The aim of this part of the work was to locate the strain along [010] under uniaxial stress for which the volume per atom of ZnSiO3 (C2/m) equals 9.552 Å³ within a tolerance of 0.008 Å³. The calculations were carried out with r2SCAN in the unnamed code. Since runs are possible only at 0, +1, +2 and +3 %, the answer is restricted to these values.

An initial calculation at 0 % yields 9.438 Å³. It is known that stretching a crystal usually gives it more volume. As the current result was too low, this pointed to +1 % as the next setting, and the run there gave 9.495 Å³. A straight line through the last two results reaches the target at about +2.0 %. The nearest available setting is +2 %, which gives 9.552 Å³. This is close enough to the target of 9.552 Å³ to fall within the tolerance, which ended the search.